We want to find the strain along [100] under uniaxial stress at which the volume per atom of CrW2CN2 (Amm2) reaches 9.828 Å³, within 0.006 Å³. To answer this, we run PET-OMat-S calculations in UPET. Keep in mind that runs are possible at -1, -0.5, 0, +0.5 and +1 % and at no other settings.

The first run, at 0 %, gives 9.796 Å³. We know that stretching a crystal usually gives it more volume. With the current value too low, this points to +0.5 % as the next setting, and the run there gives 9.825 Å³. The result is within the tolerance of the target value, so no further runs are needed. In total the search took two runs.